The ionisation energy of Sb2Te3 (single layer) as a function of biaxial strain in its plane

The question addressed here is at which biaxial strain in its plane the ionisation energy of Sb2Te3 (single layer) equals 5.37 eV to within 0.03 eV. Calculations with LDA in CP2K are used to answer it. The available runs are restricted to the settings -3, -1.5, 0, +1.5 and +3 %.

A first calculation at 0 % gives 5.15 eV. As the value is too low and its dependence on the setting is not yet known, the next run is placed at -1.5 %. It gives 4.98 eV. From the last two runs, a linear estimate puts the target at approximately +1.9 %. The next run is therefore at +1.5 %, the nearest setting available, and gives 5.25 eV. A linear estimate from the last two runs places the target near +2.8 %. The closest setting available, +3 %, yields 5.36 eV. The value is within the tolerance of the target, so the search stops here, after four runs in total.